Calculations with SevenNet-0, run in SevenNet, are used to find the share of I replaced by Cl that brings the volume per atom of CuI (zinc blende) to 27.684 Å³, allowing 0.400 Å³ either way. The choice is limited, as the calculations can be carried out only at 0, 25, 50, 75 and 100 %.

The opening run is made at 50 % and returns 23.718 Å³. The value falls short of the target. With only one point, the direction is not yet clear, so we try 75 % next, which yields 21.746 Å³. The last change made matters worse, so we switch to the other side and run at 25 %. The result is 25.842 Å³. The linear estimate from the two latest runs is about 3 %. Running at 0 %, the nearest possible setting, gives 27.731 Å³. That is within the tolerance, so the search stops here.

The table below lists every calculation described above, in the order in which it was carried out.

\begin{tabular}{lr}
\hline
share replaced (\%) & volume per atom (Å³) \\
\hline
50 & 23.718 \\
75 & 21.746 \\
25 & 25.842 \\
0 & 27.731 \\
\hline
\end{tabular}